The Debye temperature of LaNbO4 (C2/c) is to be brought to 460.16 K, within 2.00 K, by choosing the pressure. Calculations use PBEsol in VASP 6.6.1. Only the settings 0, 4, 8 and 12 GPa are available for calculation.

At 0 GPa, the first run yields 421.05 K. A value that is too low at the end of the range leaves only one direction open. This was the case for the first run. The next run used 8 GPa. The calculation gave 460.49 K. This result matches the target of 460.16 K within the tolerance. The search ends here, after two runs. Interpolating between the runs, the exact target of 460.16 K lies at about 7.93 GPa.